Target: a formation energy of −0.600 eV/atom for In6As5P (Pm), within 0.010 eV/atom, to be reached by adjusting the share of In replaced by Al. Runs use r2SCAN in GPAW 26.7.0. Possible settings: 0, 16.7, 66.7, 83.3 and 100 % only.

A first calculation at 0 % yields −0.394 eV/atom. 66.7 % comes next, because the first run, made at an extreme setting, gave too high a value and left settings on one side only. Result: −0.552 eV/atom.

A linear estimate from the last two runs points to about 87 %. The closest available setting, 83.3 %, gives −0.596 eV/atom. Target reached within the tolerance after three runs, so no further runs are needed.